# Screening films that contain boron for a target minimum direct gap

We search 16 films that contain boron for a minimum direct gap of 2.5 eV, within 0.2 eV. One candidate is calculated at a time, with PBEsol in VASP. For each candidate, the mean nearest-neighbour distance is known from earlier calculations. The table shows these values.

| candidate | crystal structure | film | mean nearest-neighbour distance (Å) |
|---|---|---|---|
| Al2BAs2P(010) | – | 11 Å, P at the surface | 2.172 |
| Al2InBP4(11-20) | P3m1 | 5.6 Å | 2.214 |
| In2BSb3(100) | Imm2 | 4.2 Å | 2.412 |
| InBP2(11-20) | P3m1 | 7.2 Å | 2.086 |
| Al2B3As5(11-20) | R3m | 3.6 Å | 2.067 |
| AlBPN(11-20) | R3m | 9.5 Å | 1.715 |
| LiBeBO3(010) | P-1 | 7.9 Å | 1.491 |
| BN(10-10) | wurtzite | 11.0 Å | 1.510 |
| AlBAsN(11-20) | R3m | 8.1 Å | 1.732 |
| Ba2CaB2O6(100) | C2/m | 12.6 Å | 1.719 |
| AlBAs2(11-20) | R3m | 5.5 Å | 2.087 |
| Al5B2N7(110) | – | 11 Å, B at the surface | 1.742 |
| B3AsP2(110) | – | 10 Å, As at the surface | 1.935 |
| TlBS3(010) | P2_1/c | 17.6 Å | 2.149 |
| Al2GaB3N6(10-10) | P31m | 8.6 Å | 1.596 |
| La3B3Se2O7(010) | – | 8 Å, Se at the surface | 1.650 |

Earlier results for films that contain boron show that those with a larger mean nearest-neighbour distance mostly have a smaller minimum direct gap. This guides the choice.

1. First we calculate AlBAsN(11-20). The minimum direct gap is 0.9 eV.
2. The result is below the target. Next is LiBeBO3(010), whose mean nearest-neighbour distance is smaller, at 1.491 Å. It gives 4.7 eV.
3. The last two results give a linear estimate: a mean nearest-neighbour distance of about 1.631 Å. Of the candidates left, La3B3Se2O7(010) is closest, at 1.650 Å. It gives 1.7 eV.
4. Linear estimate: a mean nearest-neighbour distance of about 1.608 Å. Nearest remaining candidate: Al2GaB3N6(10-10) (1.596 Å). Result: 2.6 eV.

This crystal meets the target of 2.5 eV. The search ends here.